Adjusting the strain along [1-100] under uniaxial stress to set the band gap of AlGa4In3Se8 (P3m1)

For AlGa4In3Se8 (P3m1), the goal is a band gap of 0.45 eV within 0.01 eV, and PBE+D3(BJ) calculations in VASP are used to find the strain along [1-100] under uniaxial stress that achieves it. Only the settings -1, 0, +1 and +2 % were available for the calculations, and any answer must be drawn from them.

At 0 %, the initial run gives 0.62 eV. Since the value is too high and one point gives no direction, we try +2 % next, which yields 0.46 eV. That is close enough to the target of 0.45 eV, and the search is complete after two runs.